The aim is to find, among 11 crystals of space group R3m, one with a volume per atom of 30.36 Å³, within 0.80 Å³. Candidates are calculated one at a time with PBE in VASP. The table lists the mean atomic mass of each candidate, which is already known.

```
candidate,mean atomic mass (u)
LuMnCoO4,50.41
AlGa4Sb5,91.47
GaIn3Sb2As2,100.94
Cd5Te2Se2S,100.73
Ta3AlCo8,86.77
InBSbN,65.35
Pr2MgNi9,69.53
Mg16Al12Ni,26.60
KNbS3,45.64
Al2Ga3BiAs4,77.18
Fe3Ni3Pt,76.96
```

The choice is guided by earlier results for crystals of space group R3m: those with a higher mean atomic mass mostly have a larger volume per atom. Pr2MgNi9 is the first candidate. Its volume per atom is 14.45 Å³. Cd5Te2Se2S follows, as its mean atomic mass of 100.73 u is higher and the last result was too low. The result is 31.51 Å³. AlGa4Sb5 follows, as its mean atomic mass of 91.47 u is lower and the last result was too high. The result is 30.06 Å³. Here the result falls within the tolerance, identifying this crystal as the one looked for.